Goal: a volume per atom of 23.5 Å³ (within 0.1 Å³) for InCuSeS (P1), to be reached by adjusting the share of Se replaced by Te. All runs used r2SCAN in the unnamed plane-wave code. Only the settings 0, 25, 50, 75 and 100 % were available for runs.

First run at 75 %: 24.8 Å³.

Since the value was too high and one run gave no direction, the next run was placed at 25 %. Result: 23.5 Å³.

The result lay within the tolerance, so the search stopped there.